**Screening crystals that contain selenium for a chosen band gap**

The task: find which of 15 crystals that contain selenium reaches a band gap of 0.69 eV, within 0.09 eV, calculating one candidate at a time with MS2 in GPAW 26.7.0. All structures had first been relaxed, using r2SCAN. For all candidates the mean atomic mass is known beforehand:

| candidate | structure | mean atomic mass (u) |
|---|---|---|
| AlCdAsSe | R3m | 73.3 |
| Sn4TeSeS2 | C2/m | 93.2 |
| AlGaAg2Se4 | I-4 | 78.5 |
| NaIn2AgSe4 | I-4 | 84.5 |
| Hg4Se3S | P3m1 | 133.9 |
| ZrWSn2Se4S4 | C2/m | 79.7 |
| Rb4B4Se9S3 | P1 | 59.6 |
| RbBSe3 | P2_1/c | 66.6 |
| Cd4TeSeS2 | Cm | 90.0 |
| CuAgHgSnSe4 | I-4 | 100.8 |
| InSe | NiAs type | 96.9 |
| Cu2HgSnSe4 | I-42m | 95.3 |
| CsAu3Se2 | P-3m1 | 147.0 |
| Rb4B4Se5S7 | P1 | 50.2 |
| Bi2SeO2 | I4/mmm | 105.8 |

Earlier results for crystals that contain selenium show that those with a higher mean atomic mass mostly have lower values of band gap. This guides the choice. The first candidate is Cu2HgSnSe4, with a band gap of 0.00 eV. Too low. Moving to a lower mean atomic mass, the next candidate is AlGaAg2Se4 (78.5 u), which yields 1.16 eV. The last two results, joined by a straight line, suggest a mean atomic mass of about 85.3 u. Among the rest, NaIn2AgSe4 (84.5 u) is nearest. It gives 1.00 eV. This is above the target. A candidate with a higher mean atomic mass should help, and Sn4TeSeS2 has one, at 93.2 u. Its result is 0.00 eV. Linear estimate from the last two results: a mean atomic mass of about 87.2 u. Next is Cd4TeSeS2, nearest at 90.0 u, giving 0.71 eV. This is the crystal that was looked for, and the search ends.